# Search over pressure for a target change in volume per atom of Ba2CuTe3 (P-6)

At which pressure does the change in volume per atom of Ba2CuTe3 (P-6) come to -7.5 %, within 1.0 %? Runs with PBEsol in Quantum ESPRESSO were made to find out. No runs were possible between or beyond the listed settings, which were 2, 4, 6 and 8 GPa.

At 6 GPa, the first run gave -25.1 %. Too low so far. One run alone could not show the direction, and a second was made at 8 GPa, with -28.0 %. The wrong way: a run on the other side, at 4 GPa, gave -13.6 %. The last two runs, joined by a straight line, met the target near 2.3 GPa. The next run used 2 GPa, as near as was available, and gave -7.8 %. At 2 GPa, with -7.8 %, the target was met after four runs.